This entry searches 13 crystals that contain chromium for a shear modulus of 77.7 GPa, within 7.0 GPa. Each candidate is calculated in turn with r2SCAN in the unnamed code.

Earlier calculations give the volume per atom of each candidate. They are listed below.

| candidate | structure | volume per atom (Å³) |
|---|---|---|
| Cr3Ge2 | P-6m2 | 13.680 |
| Li3CrS4 | P-43m | 25.609 |
| CrReO4 | P-43m | 13.961 |
| MgCr2O4 | I4_1/amd | 10.330 |
| CrPd3Pt | Cm | 14.866 |
| KCrS2 | R-3m | 20.416 |
| Cr4AlGa | P4/nmm | 12.296 |
| VCrB4 | Pmma | 7.804 |
| CrP | NiAs type | 12.154 |
| CsCrS2 | R-3m | 23.123 |
| CrN | I4/mmm | 8.950 |
| TaCrC2 | P4/mmm | 10.356 |
| Ta8Cr | I4/mmm | 17.335 |

Within crystals that contain chromium, the shear modulus is mostly lower where the volume per atom is larger. Earlier results show this trend. It guides which candidate comes next.

1. First candidate: Cr4AlGa, with a shear modulus of 114.0 GPa.
2. Too high. CrPd3Pt is chosen next for its larger volume per atom of 14.866 Å³. The result is 53.0 GPa.
3. Linear estimate from the last two results: volume per atom of about 13.825 Å³. Nearest remaining candidate: CrReO4, at 13.961 Å³. Result: 15.0 GPa.
4. CrReO4 did not behave as the rule of thumb expects. Its result went further from the target. So the volume per atom alone does not decide. To raise the result, a candidate with a smaller volume per atom is needed, and Cr3Ge2 (13.680 Å³) is calculated next, giving 74.7 GPa.

The crystal meets the target. No further candidates are needed.